Searching point defects in crystals that contain nitrogen for a target change in volume per atom

The question is which of 14 point defects in crystals that contain nitrogen has a change in volume per atom of -3.4 % within 0.2 %. To answer it, we calculate the change in volume per atom with PBE in ABINIT 10.8.3, taking the candidates one by one. Before starting, we list the distance to the site's neighbours of each candidate, which is known from earlier calculations.

| candidate | crystal structure | defect | mean distance to neighbours (Å) |
|---|---|---|---|
| AlGa5PN5 | P3m1 | 20% O | 2.0678 |
| ZrHfN2 | P-6m2 | 16.7% C | 2.2746 |
| HfN | rock salt | 12.5% Zr | 2.2995 |
| AlGa2N3 | P3m1 | As-doped, cell of 36 atoms | 2.3130 |
| Ga2PN | P3m1 | 25% Si | 1.7504 |
| Ta3Cr3W2N4 | P4mm | 25% C | 2.1953 |
| Ti2CN | R-3m | 25% O | 2.1998 |
| Ga2InN3 | P6_3mc | 16.7% C | 2.0545 |
| TaWN2 | Pmc2_1 | 25% C | 2.2205 |
| Al2PN | R3m | 25% Si | 1.7702 |
| AlGa2PN2 | Cm | 25% Zn | 2.1584 |
| Al4Ga4P3N5 | Pm | 20% C | 2.0248 |
| Al5GaN6 | P3m1 | 20% Si | 1.8651 |
| Sc2GaN3 | C2/m | Hf-doped, cell of 24 atoms | 2.2136 |

Within point defects in crystals that contain nitrogen, earlier results show that a larger change in volume per atom is mostly found together with a larger distance to the site's neighbours, and we let this guide the choice.

For the first candidate, As-doped AlGa2N3, the change in volume per atom comes to 4.7 %.

As the last result is too high, we pick Al2PN with 25% Si, whose distance to the site's neighbours of 1.7702 Å is smaller, and find -3.3 %.

This crystal thus meets the target of -3.4 % within the tolerance, and the search is complete after two runs.